## A search over pressure for a chosen minimum direct gap of Zr4HfO10 (R-3m)

This search concerned the pressure needed for Zr4HfO10 (R-3m) to reach a minimum direct gap of 3.739 eV, within 0.010 eV. The minimum direct gap was calculated with PBEsol, using VASP. Runs could be performed only at 0, 4, 8 and 12 GPa.

The first value obtained, at 4 GPa, was 3.768 eV. The value was too high. Since one run alone did not show which way to go, a second run followed at 12 GPa, giving 3.862 eV. A linear estimate from the last two runs put the target at about 1.5 GPa, so the next run was made at the nearest available setting, 0 GPa. It gave 3.717 eV. The target of 3.739 eV lay between the results for 0 GPa and 4 GPa, which were neighbouring settings, but neither result was within the tolerance. The closer of the two was 0 GPa, with 3.717 eV. A straight line between the two results reached the target at about 1.7 GPa.